Finding the biaxial strain in the (001) plane that gives NiCu2Ag3Sn2 (Pmm2) the wanted density

So here's the problem: for NiCu2Ag3Sn2 (Pmm2), what biaxial strain in the (001) plane gives a density of 9.63 g/cm³, to within 0.01 g/cm³? We'll work it out with r2SCAN calculations in VASP 6.6.1. We can only run the calculation at a fixed set of settings, namely -2.25, -1.5, -0.75 and 0 %.

We start at 0 % and get 9.54 g/cm³.
The current value is too low. It is known that stretching a crystal usually lowers its density. Following that, the next setting is -1.5 %, with a result of 9.61 g/cm³.
Using a straight line through the two latest runs, we'd expect the target at about -1.93 %. We run the nearest setting, -2.25 %, and get 9.63 g/cm³.
At -2.25 %, with 9.63 g/cm³, we're within the tolerance, and we can stop after three runs.